### Finding the right share of S replaced by Se for a chosen lattice parameter c in TiS (NiAs type)

At which share of S replaced by Se does the lattice parameter c of TiS (NiAs type) reach 6.484 Å, within 0.002 Å? Calculations with HSE12 in the unnamed code can answer this. Runs were possible at a fixed set of settings only. These were 0, 4.17, 6.25 and 12.5 %.

The first run is at 4.17 %. It gives 6.461 Å. That is too low. One run does not show which way to go, so we try 0 %. It gives 6.450 Å. A straight line through the last two runs hits the target at about 12.9 %. The nearest available setting is 12.5 %. It gives 6.484 Å. That meets the target of 6.484 Å, so the search is over.